Selecting one of the point defects in crystals that contain copper by its substitution energy

We search 14 point defects in crystals that contain copper for a substitution energy of 1.072 eV, within 0.100 eV. Each candidate is calculated in turn with r2SCAN+D3(BJ) in the unnamed code. For each candidate, the change in volume per atom from earlier calculations is shown in the table.

| candidate | crystal structure | defect | change in volume (%) |
|---|---|---|---|
| CuSbS2 | Pnma | Pt-doped, cell of 32 atoms | 1.64 |
| Al3CuP2Se2 | P-4m2 | Sn-doped, cell of 32 atoms | 2.41 |
| CaCu2O3 | Pmmn | Cl-doped, cell of 48 atoms | 2.34 |
| Y3ScCu4 | Im-3m | Sr-doped, cell of 32 atoms | 2.47 |
| CuCSN | R3m | Br-doped, cell of 32 atoms | 3.73 |
| Ga3InCu4O8 | P2/m | Hg-doped, cell of 32 atoms | 2.47 |
| GaInCuAgSe4 | I-4 | Tl-doped, cell of 32 atoms | 0.56 |
| Cu2ZnSnS4 | I-42m | Be-doped, cell of 32 atoms | -1.92 |
| AlCuSe2 | I-42d | Sn-doped, cell of 32 atoms | 1.65 |
| YCuO2 | R-3m | La-doped, cell of 28 atoms | 2.47 |
| CuInS2 | I-42d | Bi-doped, cell of 32 atoms | 3.91 |
| Cu2GeSe2S | Cmc2_1 | P-doped, cell of 36 atoms | -0.24 |
| Cu2ZnSnSe4 | I-4 | S-doped, cell of 40 atoms | -0.74 |
| ScGaCu2O4 | P-3m1 | Zn-doped, cell of 32 atoms | 0.82 |

Among point defects in crystals that contain copper, earlier results link a larger change in volume per atom to a higher substitution energy in most cases. We use this to choose.

The first candidate is Sn-doped Al3CuP2Se2. Its substitution energy comes out at 3.040 eV. To bring the value down, a crystal with a smaller change in volume per atom is chosen. This is P-doped Cu2GeSe2S (-0.24 %), which gives 0.448 eV. A linear estimate from the last two results gives a change in volume per atom of about 0.40 %. The closest remaining candidate is Tl-doped GaInCuAgSe4 (0.56 %), which gives 1.088 eV. This meets the target of 1.072 eV. The search ends here.